Using MACE 0.3.16 with MACE-MPA-0, we go through 14 crystals of three elements, one at a time, to find an elastic constant C33 of 472.5 GPa within 10.0 GPa. From earlier calculations we already know the volume per atom of each candidate:

| candidate | volume per atom (Å³) |
|---|---|
| In3SbP2 (I-4m2) | 29.559 |
| Co2NiSi2 (P3m1) | 11.947 |
| Cr3ReSi4 (R3) | 12.964 |
| CoPdGe (P3m1) | 14.059 |
| Mo2Si3C5 (P3m1) | 11.423 |
| NiAgIr6 (P-6m2) | 14.364 |
| VFe3N (P4/mmm) | 10.920 |
| ThGeO4 (I4_1/amd) | 14.642 |
| Mg2HgS3 (P6_3mc) | 24.539 |
| SrMgTe2 (P4/mmm) | 33.051 |
| Cd3SeS2 (P-3m1) | 21.794 |
| In4As3P (R3m) | 28.899 |
| Ni4Si3Sn (R3) | 12.644 |
| LuZrN2 (R-3m) | 12.604 |

Among crystals of three elements, a larger volume per atom has mostly gone with a lower elastic constant C33 in earlier results, which helps us decide what to try.

1. The search begins with In4As3P, which gives 100.0 GPa.
2. That is too low, so the next candidate should have a smaller volume per atom: VFe3N, with 10.920 Å³. It gives 470.3 GPa.

With this result within the tolerance, we have found our crystal after two runs in total.